Among 12 crystals of four elements, the search looks for a band gap of 0.57 eV, within 0.10 eV. Each candidate is calculated in turn with HSE06 in the unnamed plane-wave code.

The table lists the mean nearest-neighbour distance of every candidate, taken from earlier calculations.

```
candidate,mean nearest-neighbour distance (Å)
Mg2TiGeSe6 (R3),2.5522
TiAl2NiCu4 (Pmmm),2.5806
Sr2ZrPdO6 (Fm-3m),2.1432
LiAgB2S4 (I-4),2.0766
Nb3VCN3 (P3m1),2.1666
Ti2Ta2CN (P3m1),2.1264
Cu2ZnSnS4 (I-4),2.3453
BeAg2SnS4 (I-4),2.2686
ZnCd3Hg2O6 (Cm),2.1043
BaAl2AuGe (I4mm),2.7609
YScCO (P6_3mc),2.1603
CdAg2GeTe4 (I-42m),2.6895
```

Earlier results show a pattern for crystals of four elements. Those with a larger mean nearest-neighbour distance mostly have a smaller band gap, which guides the next pick.

1. Sr2ZrPdO6 is run first and yields 3.20 eV.
2. Above the target. A larger mean nearest-neighbour distance is tried with BaAl2AuGe (2.7609 Å), which gives 0.00 eV.
3. A straight line through the last two results puts the target at a mean nearest-neighbour distance of about 2.6509 Å. Of those left, CdAg2GeTe4 comes nearest (2.6895 Å) and gives 0.56 eV.

With this result the search is complete: this crystal meets 0.57 eV.